# The biaxial strain in the (001) plane at which Ge3SnTeSe3 (Pm) reaches the band gap I was after

For Ge3SnTeSe3 (Pm), I searched for the biaxial strain in the (001) plane that sets its band gap to 0.58 eV, within 0.01 eV, using rVV10 in the unnamed code. Only the following settings could be computed: 0, +0.8, +1.6 and +2.4 %.

I started at +2.4 % and got 0.71 eV. At the edge of the available range, the first setting gives a value above the target. The search is thus restricted to one side. Setting +1.6 % is tried next and yields 0.69 eV.

The direction was right, the distance too short. At +0.8 %, further on, I get 0.65 eV. A straight line through the last two runs reaches the target at about -0.60 %. The nearest setting available is 0 %, and it gives 0.57 eV. That is close enough to the target of 0.58 eV, so the search ends after four runs.

Here is the full record of those runs, in the order they were made.

```
strain (%)	band gap (eV)
2.4	0.71
1.6	0.69
0.8	0.65
0	0.57
```